The goal is the biaxial strain in the (0001) plane at which Ag (P6_3/mmc) has a basal-plane Drude plasma energy of 9.17 eV, to within 0.02 eV. Runs use PBEsol in the unnamed plane-wave code. Runs are only possible at the settings -4.5, -3, -1.5 and 0 %.

The first run, at 0 %, gives 9.00 eV. −1.5 % is tried next and gives 9.16 eV. It was the only direction left, because the first run used an extreme setting and its value was too low. That is close enough to the target of 9.17 eV, and no further runs are needed.